The task is to find the pressure that brings the effective hole mass of AlGa2In3P6 (Pm) to 0.266 mₑ, within 0.003 mₑ. Calculations with r2SCAN in VASP 6.6.1 answer it. We restrict the search to 0, 1.5, 3 and 6 GPa, since the setup allows runs at these settings only.

At 0 GPa, the first calculation yields 0.255 mₑ. At the outermost setting the first run gives a value that is too low. The remaining candidates all lie on one side, and the next run, with 3 GPa, gives 0.271 mₑ. The last two runs define a straight line that meets the target at roughly 2.1 GPa. We take 1.5 GPa, the nearest available setting, and obtain 0.264 mₑ. That meets the tolerance, and the search for 0.266 mₑ ends here.